# The thickness of a film with (111) faces at which W (bcc) attains a prescribed mean nearest-neighbour distance

The target is a mean nearest-neighbour distance of 2.662 Å for W (bcc), with a tolerance of 0.002 Å. The thickness of a film with (111) faces is varied between runs, each calculated with EAM in LAMMPS 22 Jul 2025. At settings other than 3.6, 4.6, 5.5 and 6.4 Å, no runs could be done.

The calculation at 5.5 Å serves as a starting point and gives 2.653 Å. The result falls short of the target, and one run alone does not show which way the setting should change. A second run at 4.6 Å gives 2.652 Å.

Since the result departed from the target, the direction is reversed and the next run is at 6.4 Å. It yields 2.663 Å. With this value the tolerance is met, and the search is complete.